Target: a Debye temperature of 602.73 K, within 10.00 K. Candidates: 10 crystals of three elements. Each is calculated with PET-OMat-S in UPET 0.3.1, one at a time. For each candidate, the mean nearest-neighbour distance from earlier calculations is shown in the table.

```
candidate	mean nearest-neighbour distance (Å)
HfTa3Si2 (Fmm2)	2.63
Zn4SnS5 (R3m)	2.40
TiCrN2 (P4/mmm)	2.09
MnNi2Pt (Cmmm)	2.60
InMo4Se8 (F-43m)	2.52
CoNi2Cu2 (I4/mmm)	2.47
NbPtSi2 (P4/mmm)	2.68
NbCrN2 (Fd-3m)	2.10
AgAuI2 (R3m)	2.84
Ni3P2Cl2 (C2/m)	2.29
```

For crystals of three elements, a larger mean nearest-neighbour distance mostly goes with a lower Debye temperature. The choice of candidate follows this.

The search begins with NbPtSi2. The calculated Debye temperature is 263.96 K. Too low. Next is Ni3P2Cl2, whose mean nearest-neighbour distance is smaller at 2.29 Å. The result is 341.78 K. To bring the value up, a crystal with a smaller mean nearest-neighbour distance is chosen. This is TiCrN2 (2.09 Å), which gives 756.37 K. The linear estimate for the mean nearest-neighbour distance is about 2.16 Å. NbCrN2 comes closest among the remaining candidates, at 2.10 Å. Result: 606.23 K. This meets the target of 602.73 K. The search ends here.